Bismuth-doped crystals: which one has the wanted maximum gap near the Fermi level

Among 13 bismuth-doped crystals, one with a maximum gap near the Fermi level of 0.95 eV is sought, within 0.04 eV. The candidates are calculated one by one with PBE in GPAW.

Earlier calculations give the distance to the site's neighbours for every candidate. They are listed here.

| candidate | crystal structure | defect | mean distance to neighbours (Å) |
|---|---|---|---|
| Si5SnC6 | Cm | Bi-doped, cell of 48 atoms | 2.19 |
| PbSe | rock salt | Bi-doped, cell of 32 atoms | 3.03 |
| MnSiN2 | Pna2_1 | Bi-doped, cell of 32 atoms | 2.25 |
| MgZnO2 | P4/mmm | Bi-doped, +3% biaxial strain in the (001) plane, cell of 32 atoms | 2.34 |
| ZnCd2HgTe4 | I-4 | Bi-doped, cell of 32 atoms | 3.06 |
| Al2Ga3As5 | R3m | Bi-doped, cell of 30 atoms | 2.69 |
| S | P3_121 | Bi-doped, cell of 27 atoms | 2.56 |
| ZnTe | zinc blende | Bi-doped, cell of 32 atoms | 2.68 |
| Si4Ge | Cm | Bi-doped, cell of 30 atoms | 2.68 |
| CdTe | C2 | Bi-doped, −1.5% biaxial strain in the (10-10) plane, cell of 24 atoms | 3.13 |
| CdPb2SeS2 | P3m1 | Bi-doped, cell of 24 atoms | 2.92 |
| HfSnO4 | Cmmm | Bi-doped, +1.6% biaxial strain in the (100) plane, cell of 24 atoms | 2.24 |
| BaLi4Se2I2 | P4/mmm | Bi-doped, cell of 36 atoms | 2.77 |

Candidates are chosen with one trend in mind. In earlier results for bismuth-doped crystals, those with a larger distance to the site's neighbours mostly show a smaller maximum gap near the Fermi level. The first crystal tried is Bi-doped Si5SnC6, with a maximum gap near the Fermi level of 1.34 eV. This lies above the target. Next is Bi-doped S, whose distance to the site's neighbours is larger, at 2.56 Å. Its result is 0.88 eV. This lies below the target. Next is Bi-doped MgZnO2, whose distance to the site's neighbours is smaller, at 2.34 Å. Its result is 1.09 eV. Result: none found. The distance to the site's neighbours sought lies between 2.34 Å and 2.56 Å, judging by the search rule and the data gathered. Every candidate inside that window has already been tried. The best result belongs to Bi-doped S, at 0.88 eV.